This search asks which of 9 point defects in crystals that contain zinc has a defect formation energy of 3.96 eV, within 0.20 eV. We calculate the defect formation energy with PBEsol in Quantum ESPRESSO, one candidate at a time. The following table lists the outward shift of the neighbours for each candidate, taken from earlier calculations.

```
candidate   crystal structure                                                      defect  mean outward shift of neighbours (Å)
ZnCd5O6                 P-3m1           Zn-on-Cd antisite (site 2 of 3), cell of 36 atoms                                -0.136
NbZn3              Cu3Au type                                Zn vacancy, cell of 31 atoms                                -0.025
ZnCd5Se3S3               P3m1            S-on-Se antisite (site 3 of 3), cell of 36 atoms                                -0.089
Mg3ZnO4                 Pm-3m         O vacancy (next to 4 Mg and 2 Zn), cell of 31 atoms                                -0.034
ZnCd2Te3                I-4m2                         Zn-on-Cd antisite, cell of 30 atoms                                -0.145
Zn5CdS6                  P3m1                  Zn vacancy (site 3 of 5), cell of 47 atoms                                -0.056
Zr3ZnCu2                Fd-3m                         Zn-on-Zr antisite, cell of 24 atoms                                -0.039
CdZnS2                    R3m  Zn-on-S antisite (next to 3 Cd and 1 Zn), cell of 28 atoms                                -0.051
ZnGa6SiN8               P-42m         N vacancy (next to 3 Ga and 1 Si), cell of 31 atoms                                -0.050
```

The search draws on a trend from earlier results: point defects in crystals that contain zinc with a larger outward shift of the neighbours mostly have a higher defect formation energy. The first candidate is the Zn-on-Cd antisite in ZnCd2Te3, with a defect formation energy of -0.02 eV. The result falls short of the target. We pick the Zn vacancy in Zn5CdS6, with a larger outward shift of the neighbours of -0.056 Å, and obtain 4.05 eV. This crystal reaches the target of 3.96 eV within the tolerance, and the search stops.